**Selecting among crystals that contain gallium by maximum zone-centre phonon frequency without LO shift**

This section looks for one among 17 crystals that contain gallium with a maximum zone-centre phonon frequency without LO shift of 704 cm⁻¹, within 20 cm⁻¹. Candidates are calculated one at a time with PBE+D3(BJ) in CP2K.

Earlier calculations give the volume per atom for every candidate. They are listed below.

```
candidate   structure  volume per atom (Å³)
GaIn2Sb2As       Imm2                30.980
GaInTe2         P-6m2                32.821
AlGaIn2Sb4        R3m                32.313
GaIn2AsN2        Imm2                17.876
Ga2TeS2        I4/mmm                19.557
GaSbAsN          Pmm2                19.643
GaInSe2           R3m                27.074
GaInSe2         P-6m2                27.004
AlGa2Sb3         Imm2                29.228
GaCuCl4          P2/m                21.001
GaAlN2            R3m                11.041
Ga2TeSe         P-3m1                27.675
Al2GaSbAs2       Imm2                24.758
Ga4SbPN2        I-42m                17.377
GaAlP2          P-4m2                20.282
GaAlN2          P-4m2                11.002
Al2GaSb2As       P3m1                27.236
```

Earlier work on crystals that contain gallium gives a rule. A larger volume per atom mostly means a lower maximum zone-centre phonon frequency without LO shift. The search follows this rule.

1. The first calculation is for Al2GaSb2As. Its maximum zone-centre phonon frequency without LO shift is 361 cm⁻¹.
2. This lies below the target. A crystal with a smaller volume per atom is tried next: GaAlN2 (R3m), at 11.041 Å³. The result is 713 cm⁻¹.

That matches the target. No further crystal needs to be checked.